# Finding the shear strain between [11-20] and [1-100] that gives Sc2Al2InN5 (R-3m) a chosen band gap

For Sc2Al2InN5 (R-3m), we look for the shear strain between [11-20] and [1-100] that gives a band gap of 0.80 eV within 0.01 eV. The band gap is calculated with PBE, using CP2K 2026.2. The available settings are 0, +1.5, +3 and +4.5 %. Values between them cannot be run.

The first run, at 0 %, gives 0.89 eV. The result of the first run, made at the edge of the range of settings, was above the target. This leaves settings on one side only. Of these, +1.5 % is run next, with the result 0.87 eV. The target is not yet reached, but the direction is correct. The next setting is +4.5 %, which gives 0.80 eV. This is within the tolerance, so the search ends.